An effective hole mass of 0.349 mₑ, within 0.030 mₑ, was sought among 11 crystals of three elements by calculating one candidate at a time with rMGGAC in VASP. The geometries were taken from an earlier relaxation with r2SCAN. Earlier calculations have provided the minimum direct gap for each candidate. These values are given below.

| candidate | structure | minimum direct gap (eV) |
|---|---|---|
| Be4Te3O | P-43m | 0.38 |
| CsZnSb | P-6m2 | 1.59 |
| SrSbH | R3m | 2.03 |
| SrPH | R3m | 2.32 |
| YAgS2 | P3m1 | 3.13 |
| YAgSe2 | P3m1 | 2.80 |
| Mg3ZnSe4 | P-43m | 3.55 |
| Be4Se3O | P-43m | 2.59 |
| SrWO4 | I4_1/a | 5.05 |
| SrAsH | R3m | 2.28 |
| SrMgTe2 | R-3m | 3.45 |

Among crystals of three elements, a larger minimum direct gap has been found in earlier results to go mostly with a larger effective hole mass, and the choice of candidates was guided accordingly.

1. A value of 0.397 mₑ was obtained for the first candidate, SrPH.
2. A crystal with a smaller minimum direct gap was needed after this high value, and SrSbH, at 2.03 eV, was calculated, giving 0.291 mₑ.
3. A straight line through the last two results places the target at a minimum direct gap of about 2.19 eV. Of the remaining candidates, SrAsH comes nearest (2.28 eV), and it gave 0.342 mₑ.

The search was accordingly concluded, this crystal being the one that was looked for.